**Biaxial strain in the (111) plane needed for a given density of LaFe4Sb12 (Im-3)**

For LaFe4Sb12 (Im-3), the biaxial strain in the (111) plane is adjusted until the density comes to 8.064 g/cm³, within 0.010 g/cm³. The density is calculated with PBEsol in Quantum ESPRESSO. Runs are available only at 0, +0.75, +1.5 and +2.25 %.

The first run, at +1.5 %, gives 7.996 g/cm³. The last result was too low. The next setting was chosen on the side indicated by a known effect. That effect is that stretching a crystal usually lowers its density. With +0.75 %, the value is 8.069 g/cm³. This value lies close enough to the target of 8.064 g/cm³. The search is complete. The runs, interpolated, reach exactly 8.064 g/cm³ at about +0.801 %.